### Screening crystals that contain molybdenum for a target mean nearest-neighbour distance

The question is which of 14 crystals that contain molybdenum has a mean nearest-neighbour distance of 2.453 Å, within 0.040 Å. The mean nearest-neighbour distance is calculated for one candidate at a time with vdW-DF-C09 in SIESTA.

The table below lists the mean atomic mass, already known, for each candidate.

```
candidate,structure,mean atomic mass (u)
MoSnS4,P3m1,57.1
LiMo3Se6,P-3m1,76.9
ZrMoTe8,P422,120.8
HfCdMoO6,P312,53.6
MoSnTe4,P3m1,120.8
AlMoN2,P-3m1,37.7
TiReMo2S8,Imm2,56.9
Ti4NbW2MoSi8,Amm2,60.8
Nb3AlRhMo3,Pmm2,87.1
CdMoSiO6,P312,36.9
VMoC,P3m1,53.0
MoSnSe4,P3m1,88.4
Mo2SeS3,P3m1,61.2
W3MoO12,P4mm,52.5
```

In earlier results for crystals that contain molybdenum, the mean nearest-neighbour distance is mostly larger where the mean atomic mass is higher. This is used to choose the next candidate.

1. A first calculation, for HfCdMoO6, yields a mean nearest-neighbour distance of 1.987 Å.
2. The value lies below the target, so the search turns to a higher mean atomic mass and takes Nb3AlRhMo3, at 87.1 u. This gives 2.583 Å.
3. A straight line through the last two results puts the target at a mean atomic mass of about 79.8 u. Of those left, LiMo3Se6 comes nearest (76.9 u), and it gives 2.575 Å.
4. Since the result is above the target, the next candidate has a lower mean atomic mass. The choice is Mo2SeS3 (61.2 u), which gives 2.430 Å.

Its value matches the target of 2.453 Å within the tolerance, so the search ends here.